At which biaxial strain in the (0001) plane does the density of Y (hcp) come to 4.30 g/cm³, within a tolerance of 0.01 g/cm³? To answer this, a series of rSCAN calculations was run in GPAW. Calculations are available only at -2, -1, 0, +1 and +2 %, so the answer can be given only in terms of these settings.

The search begins at 0 %, where the calculation yields 4.42 g/cm³.

The present value is too high. Given that stretching a crystal usually lowers its density, the appropriate step is towards +2 %, and the run at that setting returned 4.30 g/cm³.

No further calculation is required, as this result already lies within the tolerance.